Among 12 crystals that contain silicon, one with a minimum direct gap of 2.769 eV, within 0.200 eV, was sought. Candidates were calculated one after another with HSE03 in VASP. All structures were taken from prior relaxations with PBEsol.

The table below gives the known mean atomic mass of every candidate.

```
candidate	structure	mean atomic mass (u)
ZrNb2Si3O12	P1	30.7
Si2GeSnO8	P-4m2	31.3
SiO2	P3_221	20.0
ZrHfSi2O8	I-4m2	37.8
Si2Ge	I-4m2	42.9
ZnSiO3	R-3	28.3
Si3Ge3N8	P-6	29.6
ZrSiO4	Cmmm	30.6
SiGe	Imm2	50.4
Hf3Si3N8	P-6	52.3
SiC	P6_3mc	20.0
SiGeN2O	P2_1	28.9
```

Earlier results for crystals that contain silicon showed that those with a higher mean atomic mass mostly had a smaller minimum direct gap. This trend guided the choice of candidates.

The search began with ZrNb2Si3O12, which gave 1.742 eV. Since the value fell short of the target, ZnSiO3 was chosen for its lower mean atomic mass of 28.3 u. Its result was 5.810 eV. Above target, so the search moved to a higher mean atomic mass: ZrSiO4 (30.6 u) gave 2.799 eV. This crystal met the target, so the search stopped here.